# Finding the pressure that gives BN (wurtzite) a chosen change in volume per atom

This search looks for the pressure that gives BN (wurtzite) a change in volume per atom of -0.665 %. The tolerance is 0.090 %. Each run uses GFN1-xTB in tblite 0.8.0. The search is limited to 2.5, 5, 7.5 and 10 GPa. Runs cannot be made at any other setting.

The opening run uses 10 GPa. It yields -2.427 %.

No setting lies past the one used first. That first value was too low. The search can therefore move in one direction only. It moves to 5 GPa, which gives -1.248 %.

The last two runs suggest, on a straight line, a setting of about 2.5 GPa. The nearest available one is 2.5 GPa. At 2.5 GPa, the value is -0.633 %.

The target is met. The search ends here, after three runs.